This search looks among 11 crystals that contain fluorine for one with a band gap of 2.49 eV, within 0.10 eV. Candidates are calculated one by one with PBE+D3(BJ) in GPAW 26.7.0.

The table below gives the mean atomic mass of each candidate, which is already known.

```
candidate            mean atomic mass (u)
TaPF (P3m1)                            77
BaAgTeF (P4/nmm)                       98
TaAsF8 (Cmmm)                          41
Na4SrTe2F2 (P4/mmm)                    53
NaBF4 (Cmcm)                           18
Ca2SnPbF8 (P4mm)                       47
GaCuCl2F2 (P4mm)                       40
PIF4 (P4/nmm)                          39
TaPF8 (Cmmm)                           36
SnF4 (I4/mmm)                          39
TaSbF8 (Cmmm)                          45
```

Among crystals that contain fluorine, a higher mean atomic mass mostly goes with a smaller band gap. This follows from earlier results and guides the search.

TaAsF8 is the first candidate. It gives 2.75 eV. The value exceeds the target. TaSbF8, whose mean atomic mass is higher at 45 u, is calculated next. It gives 2.44 eV. This crystal is the one we looked for. The search ends here.